Finding the pressure that gives ZnTe (wurtzite) a target lattice parameter a

For ZnTe (wurtzite), we look for the pressure that gives a lattice parameter a of 4.1940 Å within 0.0060 Å, using LDA calculations in SIESTA 5.4.2. The setup permits runs at 0, 1.5, 3 and 4.5 GPa. No intermediate or further settings enter the calculation.

We start at 1.5 GPa and obtain 4.2105 Å. So far the value is too high. We know that pressure usually shortens the lattice parameters. The next run therefore uses 4.5 GPa and returns 4.1526 Å. Drawing a straight line through the last two results, we expect the target at about 2.4 GPa. The run at 3 GPa, the nearest setting, yields 4.1805 Å. Between the adjacent settings 1.5 GPa and 3 GPa the result passes the target of 4.1940 Å, but neither value is close enough. The best available is 3 GPa, which gives 4.1805 Å. A linear estimate puts the target at about 2.3 GPa.